At which biaxial strain in the (001) plane does the density of K3AuO (Pm-3m) come to 3.836 g/cm³, within 0.005 g/cm³? We answer this with calculations using r2SCAN in VASP. Runs are possible only at -1.5, -1, -0.5 and 0 %, and the search therefore stays within this set.

The first run, at -1 %, gives 3.900 g/cm³. The current value is too high. Since stretching a crystal usually lowers its density, the search moves to 0 %, which gives 3.837 g/cm³. With this result inside the tolerance around the target of 3.836 g/cm³, the search concludes after two runs.